Using PBEsol in CP2K 2026.2, we calculate the volume per atom of 12 crystals of space group C2/m one at a time until one reaches 36.3 Å³, within 1.0 Å³.

Our starting point is the mean atomic mass of each candidate, listed below.

```
candidate   mean atomic mass (u)
TaNO                       70.32
Rb6IBr5                    86.60
TaNb3O8                    48.97
HfNb3O8                    48.77
InBP2                      46.89
LiCrS2                     30.76
Hf2WSnS8                   76.33
Cs2BiSbTe4                138.37
Zr2WSnS8                   61.79
Ti2WSnS8                   54.56
Pb6Te3Se2S                151.33
Pb4TeSe2S                 143.30
```

For crystals of space group C2/m, earlier results link a higher mean atomic mass to a larger volume per atom in most cases. We let this steer the search.

1. We start with Zr2WSnS8, whose volume per atom comes out at 22.4 Å³.
2. The result falls short, so we pick Cs2BiSbTe4, whose mean atomic mass is higher at 138.37 u. We obtain 40.3 Å³.
3. Since the value lies above the target, we move to a lower mean atomic mass and take Rb6IBr5, at 86.60 u. It yields 35.9 Å³.

This is the crystal we are looking for, so the search stops here.